The objective is to find, among 11 films that contain carbon, a crystal whose work function is 3.80 eV within 0.05 eV. Each candidate is calculated separately with r2SCAN in VASP. For each candidate, the mean nearest-neighbour distance is already known from previous calculations and is listed below.

| candidate | crystal structure | film | mean nearest-neighbour distance (Å) |
|---|---|---|---|
| Ti2Mo2CN(010) | Imm2 | 8.4 Å | 2.035 |
| HfTiC(010) | Cmmm | 11.5 Å | 2.168 |
| Y2C(10-11) | R-3m | 15.2 Å | 2.426 |
| Ta3NbC4(010) | C2/m | 7.9 Å | 2.140 |
| HfTiCN(110) | P4/mmm | 8.8 Å | 2.135 |
| Zr3C2(0001) | R-3c | 5.4 Å | 2.031 |
| Zr2TaC3(10-10) | P-3m1 | 8.4 Å | 2.165 |
| Ba2Li2CS(11-20) | P-6m2 | 4.1 Å | 2.425 |
| Hf3Ti2C5(010) | Immm | 9.0 Å | 2.203 |
| TiTa2C3(001) | Immm | 18.7 Å | 2.172 |
| Hf2NbC3(001) | I4/mmm | 13.6 Å | 2.219 |

Among films that contain carbon, a larger mean nearest-neighbour distance has in earlier results mostly gone with a smaller work function. The choice of candidates is guided accordingly.

The first candidate is Zr2TaC3(10-10), whose work function comes out as 3.58 eV. To raise the result, the next crystal has a smaller mean nearest-neighbour distance: HfTiCN(110), at 2.135 Å. Its calculation gives 3.03 eV. The calculation for HfTiCN(110) runs against the rule of thumb, moving the result away from the target. Other influences besides the mean nearest-neighbour distance must be present. The search continues. With the result too low, a candidate with a smaller mean nearest-neighbour distance is selected, namely Zr3C2(0001) at 2.031 Å. It yields 4.21 eV. From a straight line through the previous two results, the target should lie at a mean nearest-neighbour distance of about 2.067 Å. The nearest remaining crystal, Ti2Mo2CN(010) at 2.035 Å, gives 3.80 eV. This is the crystal in question, and no further candidates are examined.